Target: a band gap of 0.39 eV, within 0.05 eV, from a pool of 13 crystals that contain antimony. Each run covers one candidate, using rev-vdW-DF2 in CP2K. All crystal structures used here come from an earlier relaxation with PBEsol. Below, every candidate appears with its known mean atomic mass.

```
candidate,mean atomic mass (u)
Al2Ga3Sb4As (Cm),83
Al2Ga2SbAs2P (Cm),62
Ga4SbAs2P (Cm),73
ScPtSb (half-Heusler),121
YPtSb (half-Heusler),135
Al3InSb3As (R3m),79
LaSb (rock salt),130
KMgSb (P4/nmm),62
AlSb (I-4m2),74
Al4SbAs2P (Cm),51
InAu3BiSb (P2_1/m),173
GeSnSb2Te3Se2 (Cm),108
K2Al2Sb2O7 (P-3m1),38
```

For crystals that contain antimony, earlier results mostly pair a higher mean atomic mass with a smaller band gap. Candidates are picked with this in mind. The first candidate is K2Al2Sb2O7, with a band gap of 3.39 eV. Above target, so we choose a higher mean atomic mass. InAu3BiSb (173 u) gives 0.00 eV. The value lies below the target. Next is YPtSb, whose mean atomic mass of 135 u is lower, and it gives 0.40 eV. With this result, the crystal that was looked for is found after three runs.